For WMo3Se5S3 (P3m1), the volume per atom is to reach 19.55 Å³, within 0.04 Å³. The biaxial strain in the (0001) plane needed for this is found with PBE+D3(BJ) calculations in VASP 6.6.1. Runs are available only at 0, +0.8, +1.6 and +2.4 %.

A first run is made at 0 %. The result is 18.82 Å³. So far the value is too low. It is known that stretching a crystal usually gives it more volume. The search therefore moves to +0.8 %, which gives 19.06 Å³. By a linear estimate from the last two runs, the target lies at about +2.43 %. The next run is at +2.4 %, the closest setting. It gives 19.56 Å³. The search ends here. At +2.4 %, the value is 19.56 Å³, within the tolerance. It took three runs.